# Looking for the biaxial strain in the (001) plane that gives Sc2AlInN4 (P2/m) the wanted mean nearest-neighbour distance

Task: tune the biaxial strain in the (001) plane until Sc2AlInN4 (P2/m) has a mean nearest-neighbour distance of 2.1480 Å, within 0.0009 Å. All runs are LDA in CP2K. The available settings are limited to -1.5, -1, -0.5 and 0 %, and the answer must be sought among these.

At 0 % the first run comes out at 2.1589 Å. The value so far is too high. Since stretching a crystal usually moves its atoms apart, the next run uses −1 %, which gives 2.1474 Å. That matches 2.1480 Å within the tolerance. Search finished. For the record, interpolation between runs puts exactly 2.1480 Å at about −0.948 %.